Task: find which of 9 crystals that contain silver has a density of 3.9 g/cm³ within 0.2 g/cm³, calculating the density with LDA in GPAW for one candidate at a time. Already available for all candidates is the mean atomic mass:

```
candidate            mean atomic mass (u)
ZrZnAg2 (Heusler)                    93.1
Cu2AgAuSn2 (I4mm)                   111.6
Mg2AgAu (P4/mmm)                     88.4
NaAg2PS4 (P-42_1m)                   49.7
In2CuAgPt4 (P4/mmm)                 147.7
MgZnAg2 (Heusler)                    76.4
LiAgS (Cmcm)                         49.0
Co2CuAg (Pmm2)                       72.3
GaAg (CsCl type)                     88.8
```

The choice is guided by earlier results for crystals that contain silver: a higher mean atomic mass mostly means a higher density.

The first run, for ZrZnAg2, gives 9.3 g/cm³. Too high. Next is NaAg2PS4, whose mean atomic mass is lower (49.7 u). Result: 3.9 g/cm³. So this crystal is the one sought.